The strain along [010] under uniaxial stress that brings BaSrHfSnO6 (Pmmm) to a chosen volume per atom

At what strain along [010] under uniaxial stress does the volume per atom of BaSrHfSnO6 (Pmmm) reach 13.932 Å³, within 0.010 Å³? Calculations with r2SCAN+SOC in the unnamed code answer the question. The calculations could be run only at -1.6, -0.8, 0, +0.8 and +1.6 %.

The search begins at 0 %, which gives 13.986 Å³.
The result is too high. Basic physics says that stretching a crystal usually gives it more volume. This makes −0.8 % the sensible next setting. It returns 13.931 Å³.
The value falls within the tolerance. With two runs, the search is complete.
Between the runs, an interpolation puts exactly 13.932 Å³ at about −0.785 %.